This brief records a search for the pressure that brings the volume per atom of SrO (rock salt) to 16.3 Å³, to within 0.1 Å³, using AM05 as implemented in Quantum ESPRESSO. The runs were restricted to 0, 4, 8, 12 and 16 GPa, and no other settings can be evaluated.

A first calculation is made at 0 GPa, with the result 16.9 Å³. At this stage the result is too high. It is known that pressure lowers the volume per atom. The search therefore moves to 4 GPa, where the value is 16.3 Å³. This meets the target within the tolerance. The search concludes after two runs.